The aim is to find the shear strain between [010] and [100] at which CsRbGa6 (Cm) has a minimum direct gap of 0.578 eV, to within 0.002 eV. Runs are made with revPBE in SIESTA. The crystal structures were relaxed beforehand with PBEsol, a different method from the one used for these values. The available settings are 0, +1.8, +3.6 and +5.4 %. Runs at other values are not possible.

Run 1 is at 0 %. It gives 0.584 eV. Next run: +3.6 %, which gives 0.568 eV. It was chosen because the first run used a setting at one end of the range and gave too high a value, so all remaining candidates lie on one side. A linear estimate through the two latest runs points to about +1.4 %. Taking the nearest setting, +1.8 %, we obtain 0.578 eV. That is close enough to the target 0.578 eV, and the search ends after three runs.